Using PBEsol+DMFT in w2dynamics, candidates from 13 crystals of space group Amm2 are calculated in turn to find a quasiparticle mass enhancement of 1.827, within 0.030. Relaxation was done separately, with r2SCAN, ahead of these calculations. The calculations assume a paramagnet at 600 K.

The candidates, with maximum instantaneous d-shell moment as known from earlier calculations:

| candidate | max. instantaneous moment of a d shell (μB) |
|---|---|
| Ta2NbN3 | 1.57 |
| WMoSi2Ge2 | 1.68 |
| TaVB2 | 1.75 |
| VWSi2Ge2 | 1.84 |
| Hf2TiTaN2 | 1.50 |
| Zr2TiTaN2 | 1.50 |
| TaMoSi2Ge2 | 1.73 |
| VWB2 | 1.75 |
| Sr2Ni2S5O | 1.07 |
| Mn3Al2Re | 2.12 |
| Ti2Pd3WGe3 | 1.66 |
| CrCo5 | 2.15 |
| Cr3Rh5 | 2.78 |

Guide for the choice: in earlier results for crystals of space group Amm2, maximum instantaneous d-shell moment and quasiparticle mass enhancement mostly rise together, a larger maximum instantaneous d-shell moment with a larger quasiparticle mass enhancement.

First candidate: Mn3Al2Re, with a quasiparticle mass enhancement of 1.470. That is below the target, so the next candidate should have a larger maximum instantaneous d-shell moment: Cr3Rh5, whose maximum instantaneous d-shell moment is 2.78 μB. It gives 2.346. Since the value is too high, CrCo5 is tried next for its smaller maximum instantaneous d-shell moment of 2.15 μB. It gives 1.806. Found after three runs: this crystal is within the tolerance of the target value.